Among 8 crystals that contain gallium, I looked for one with a minimum direct gap of 0.681 eV to within 0.080 eV. The calculations were done with r2SCAN in VASP, one candidate at a time. Here is the volume per atom of each candidate, as known from earlier calculations:

```
candidate    structure  volume per atom (Å³)
AlGa2As3        P6_3mc                22.812
Mg3Zn3Ga4N8         C2                11.741
GaIn2N3         I4/mmm                11.718
GaB2As2P          P3m1                15.805
Ga4AsP3          I-42m                20.811
GaAgTe2          I-42d                30.659
Ga2O3             Ia-3                10.008
GaSnBO4           Pnma                12.129
```

Earlier results for crystals that contain gallium show that those with a larger volume per atom mostly have a smaller minimum direct gap, so I used that to guide the choice.

Starting with GaB2As2P, the result was 1.577 eV.

Too high, so the search moved to a larger volume per atom. The next candidate, AlGa2As3 with 22.812 Å³, gave 1.215 eV.

The result lies above the target. The next candidate was GaAgTe2, with a larger volume per atom of 30.659 Å³, and it gave 0.715 eV.

That matches the target of 0.681 eV within the tolerance, so this is the crystal I was looking for. It took three runs to find it.